**Matching a target band gap within crystals that contain zinc**

This search covered 12 crystals that contain zinc and sought a band gap of 0.351 eV, within 0.070 eV. Each candidate was calculated individually with mBEEF using VASP. The calculations were carried out on structures relaxed with HSE06. The table below gives the known mean atomic mass of each candidate.

<table>
<tr><th>candidate</th><th>structure</th><th>mean atomic mass (u)</th></tr>
<tr><td>ZnS</td><td>P6_3mc</td><td>48.7</td></tr>
<tr><td>ZnHg2PbTe4</td><td>R3m</td><td>148.0</td></tr>
<tr><td>ZnHg2PbS4</td><td>R3m</td><td>100.2</td></tr>
<tr><td>ZnSnAsP</td><td>I2_12_12_1</td><td>72.5</td></tr>
<tr><td>Zn2Cd2SeS3</td><td>R3m</td><td>66.3</td></tr>
<tr><td>ZnHg2PbSe4</td><td>R3m</td><td>123.7</td></tr>
<tr><td>ZnSnP2</td><td>I-42d</td><td>61.5</td></tr>
<tr><td>ZnSnAsP</td><td>P-4</td><td>72.5</td></tr>
<tr><td>ZnTe</td><td>P6_422</td><td>96.5</td></tr>
<tr><td>ZnSe</td><td>R3m</td><td>72.2</td></tr>
<tr><td>ZnSnAs2</td><td>I-42d</td><td>83.5</td></tr>
<tr><td>ZnHgS2</td><td>R3m</td><td>82.5</td></tr>
</table>

The selection relied on a trend observed earlier for crystals that contain zinc: where the mean atomic mass was higher, the band gap was mostly smaller.

We began with ZnHg2PbS4, which gave 0.881 eV. This result was too high, so a crystal with a higher mean atomic mass was taken next: ZnHg2PbSe4, with 123.7 u, gave 0.392 eV. The result met the target of 0.351 eV within the tolerance, and this crystal was taken as the one sought.